### Which biaxial strain in the (001) plane gives the target volume per atom for ZnSiN2 (Pna2_1)

Using SevenNet with SevenNet-l3i5, I looked for the biaxial strain in the (001) plane at which the volume per atom of ZnSiN2 (Pna2_1) came to 10.505 Å³, allowing a deviation of 0.010 Å³. I was limited to runs at -0.5, 0, +0.5 and +1 %, so no intermediate settings were tried.

At 0 %, the first result was 10.582 Å³. The result so far was too high, and stretching a crystal usually gives it more volume. That pointed to -0.5 % as the next setting, which gave 10.506 Å³. With that run inside the tolerance, the search was complete after two runs.